### CdS (zinc blende): setting the uniaxial stress by strain along [001] under uniaxial stress

This brief seeks the strain along [001] under uniaxial stress that brings the uniaxial stress of CdS (zinc blende) to 0.14 GPa within 0.03 GPa, using PBEsol in VASP. No settings other than -1, -0.5, +0.5 and +1 % are available for calculation.

A first run at −0.5 % yields −0.13 GPa. The value so far is too low. Since more stretching needs more tensile stress, the next setting is +1 %, which gives 0.28 GPa.

A straight line through the last two runs reaches the target at about +0.49 %. The nearest available setting is +0.5 %, which gives 0.14 GPa. This is within the tolerance, so the search ends.